A crystal with the wanted maximum zone-centre phonon frequency without LO shift among crystals with the rutile structure

Which of 8 crystals with the rutile structure has a maximum zone-centre phonon frequency without LO shift of 717.63 cm⁻¹, to within 8.00 cm⁻¹? I answer it with PW91 in SIESTA, one candidate after another.

The volume per atom of each candidate is known from earlier calculations and appears in the table below.

\begin{tabular}{lr}
\hline
candidate & volume per atom (Å³) \\
\hline
WO2 & 11.30 \\
HfO2 & 12.74 \\
SnO2 & 12.98 \\
MnF2 & 13.28 \\
GeO2 & 9.99 \\
SiO2 & 8.10 \\
PbO2 & 15.33 \\
TiO2 & 10.65 \\
\hline
\end{tabular}

Earlier results for crystals with the rutile structure show that those with a larger volume per atom mostly have a lower maximum zone-centre phonon frequency without LO shift, and I use that to guide the choice.

1. SiO2 goes first, at 913.72 cm⁻¹.
2. Too high, so I move to a larger volume per atom. WO2 has 11.30 Å³ and comes out at 713.62 cm⁻¹.

This lies within the tolerance, so the search ends with this crystal after two runs.